At which biaxial strain in the (001) plane does the minimum direct gap of SiGeSn2O8 (Cmmm) come to 2.51 eV, within 0.02 eV? We answered this with HSE06 calculations in VASP 6.6.1. The crystal structures had been relaxed beforehand with PBE. Only 0, +1.5, +3 and +4.5 % are available as settings for the runs.

A first calculation at 0 % yields 2.85 eV. The first run, at one end of the range of settings, gave a value above the target. All remaining settings lay on one side of it. We therefore ran +1.5 % next, which gave 2.67 eV.

The linear estimate is +2.8 %. The nearest setting we can use is +3 %. It gives 2.52 eV. The result is close enough to 2.51 eV, so no further runs were needed.